Search among crystals that contain lead for a specified minimum direct gap

Among 11 crystals that contain lead, the one with a minimum direct gap of 2.33 eV, within 0.09 eV, was sought. The minimum direct gap was calculated for one candidate at a time with PBEsol in SIESTA 5.4.2. The crystal structures had previously been relaxed with LDA. For all candidates, the mean atomic mass is known in advance, as listed below.

| candidate | mean atomic mass (u) |
|---|---|
| Pb4Te3Se (R-3m) | 161.32 |
| SrHfTiPbO6 (I-4) | 61.72 |
| La2HfPbO6 (P2_1/c) | 75.95 |
| HfPbO3 (cubic perovskite) | 86.74 |
| CaTi2PbO6 (P4/mmm) | 43.90 |
| SrTiSnPbO6 (I-4) | 55.74 |
| Pb2SeS (C2/m) | 131.36 |
| SrZrTiPbO6 (I-4) | 52.99 |
| HfTiPb2O6 (P4mm) | 73.68 |
| Cs2Pb2Br3Cl3 (Cm) | 102.63 |
| CaPt3PbO8 (R3m) | 73.89 |

Among crystals that contain lead, a higher mean atomic mass has been found in earlier results to go mostly with a smaller minimum direct gap, and the choice of candidates was guided accordingly.

The calculation for Pb2SeS, taken first, gave 0.18 eV. A crystal with a lower mean atomic mass was needed after this low value, and SrTiSnPbO6, at 55.74 u, was calculated, giving 2.84 eV. A straight line through the last two results places the target at a mean atomic mass of about 70.24 u. Of the remaining candidates, HfTiPb2O6 comes nearest (73.68 u), and it gave 2.74 eV. A crystal with a higher mean atomic mass was needed after this high value, and La2HfPbO6, at 75.95 u, was calculated, giving 2.72 eV. As the value exceeded the target, HfPbO3, whose mean atomic mass is higher at 86.74 u, was calculated next and gave 2.38 eV. The result matches the target of 2.33 eV, and the search among the crystals was ended.